### Screening crystals of three elements for a given minimum direct gap

One candidate at a time, r2SCAN+D4 calculations in the unnamed code give the minimum direct gap of 14 crystals of three elements, until one reaches 4.15 eV within 0.07 eV. For each candidate, the formation energy is already known from previous calculations:

```
candidate,structure,formation energy (eV/atom)
Al4Se3S,P3m1,-0.874
Al2TeSe,P-6m2,-0.599
In2SeS,P-3m1,-0.708
Ga4Se3S,P3m1,-0.711
Al2In3As5,I-4m2,-0.454
AgGaS2,I-42d,-0.690
In2SeS,P-6m2,-0.708
Zn2SeS,I-42d,-0.936
Ga2SiS,I-42d,-0.363
AlAgS2,P6_3/mmc,-0.917
Li3SI,R3,-1.485
CsS2O6,R-3m,-0.757
GaAuS2,I-42d,-0.498
TeH3C4,P2_1/c,0.178
```

For crystals of three elements, previous calculations show a trend: as the formation energy rises, the minimum direct gap mostly falls. A higher formation energy therefore suggests a smaller minimum direct gap.

We begin with In2SeS (P-3m1). Its minimum direct gap comes out as 1.06 eV. The last value is too low. A lower formation energy points to Li3SI, at -1.485 eV/atom, which gives 4.14 eV. The search stops here, since this crystal meets the requirement. It took two runs.